Finding the share of Se replaced by Bi that gives ZrSe3 (P2_1/m) the wanted density of states near the Fermi level

Problem: at which share of Se replaced by Bi does the density of states near the Fermi level of ZrSe3 (P2_1/m) reach 0.403 states/eV per atom, to within 0.010 states/eV per atom? We answer this with rVV10 calculations in the unnamed code. Keep in mind that calculations are available only at 0, 4.17, 8.33 and 16.67 %, so the answer has to be one of these settings.

Starting at 0 %, we find 0.118 states/eV per atom. A value that is too low at an extreme setting leaves only one direction open. Accordingly, 4.17 % was examined next, and it gave 0.258 states/eV per atom. A linear estimate from the last two points puts the target near 8.5 %. We take the closest setting, 8.33 %, and obtain 0.335 states/eV per atom. The last step went the right way but not far enough, so we go further, to 16.67 %. This gives 0.396 states/eV per atom. That is close enough to the target of 0.403 states/eV per atom, and the search ends after four runs.